**Searching films with (11-20) faces that contain oxygen for a wanted ionisation energy**

The task is to find which of 11 films with (11-20) faces that contain oxygen has an ionisation energy of 4.83 eV, within 0.10 eV. For this, the ionisation energy of one candidate after another is calculated with PBE, using the unnamed code.

The mean nearest-neighbour distance of each candidate is known from earlier calculations and is listed in the following table.

```
candidate,crystal structure,film,mean nearest-neighbour distance (Å)
Y2O3(11-20),P-3m1,11.0 Å,2.204
MgZn3O4(11-20),P3m1,8.2 Å,1.940
RbScO2(11-20),P6_3/mmc,8.2 Å,2.233
ZnAlInO4(11-20),R3m,8.2 Å,1.924
MgAlInO4(11-20),R3m,6.6 Å,1.920
ZnHgO2(11-20),P3m1,6.8 Å,1.950
La2ScFeO6(11-20),P-6m2,3.8 Å,1.987
EuGdO2(11-20),R3m,7.7 Å,2.218
In2CO(11-20),P3m1,7.4 Å,2.156
CuScO2(11-20),P6_3/mmc,6.5 Å,1.877
CoAgO2(11-20),P6_3/mmc,5.8 Å,1.915
```

For films with (11-20) faces that contain oxygen, the mean nearest-neighbour distance and the ionisation energy have mostly moved in opposite directions in earlier results: a larger mean nearest-neighbour distance went with a lower ionisation energy. The next candidate is chosen on this basis.

A value of 6.18 eV is obtained for ZnHgO2(11-20), the first candidate. This result is too high, so a crystal with a larger mean nearest-neighbour distance is chosen next: In2CO(11-20), whose mean nearest-neighbour distance is 2.156 Å. It gives 4.90 eV. The target, 4.83 eV, is met within the tolerance, so the search ends with this crystal after two runs.